A crystal with a minimum direct gap of 3.4 eV within 0.2 eV is sought among 12 crystals of four elements. The calculations, performed one candidate at a time, employ WC in SIESTA 5.4.2. The volume per atom of each candidate, known from earlier calculations, is listed below.

<table>
<tr><th>candidate</th><th>structure</th><th>volume per atom (Å³)</th></tr>
<tr><td>LuYBi2O6</td><td>P3m1</td><td>14.2</td></tr>
<tr><td>Zr2HfTiO8</td><td>P-42m</td><td>10.8</td></tr>
<tr><td>MgCd2Se2S</td><td>P3m1</td><td>20.8</td></tr>
<tr><td>Mg3Cd3Se2S4</td><td>Cm</td><td>19.7</td></tr>
<tr><td>Ba2ZrTiO6</td><td>Fm-3m</td><td>13.6</td></tr>
<tr><td>ZnCdSeS</td><td>P3m1</td><td>23.8</td></tr>
<tr><td>SrHfO2F2</td><td>R3m</td><td>13.1</td></tr>
<tr><td>Sr2MgB2O6</td><td>C2/m</td><td>11.3</td></tr>
<tr><td>YTaPb2O6</td><td>P4/mmm</td><td>14.5</td></tr>
<tr><td>NaLiCu2Te2</td><td>P-3m1</td><td>20.6</td></tr>
<tr><td>Ba2ZnB2O6</td><td>R-3m</td><td>12.3</td></tr>
<tr><td>NaLiSc2O4</td><td>C2/m</td><td>11.0</td></tr>
</table>

Earlier results for crystals of four elements show that those with a larger volume per atom mostly have a smaller minimum direct gap. This tendency guides the choice of candidates. The initial candidate, YTaPb2O6, returns a minimum direct gap of 1.5 eV. With the result too low, Zr2HfTiO8 is selected for its smaller volume per atom (10.8 Å³). Its calculated value is 3.4 eV. Accordingly, this is the crystal in question, and the search ends here.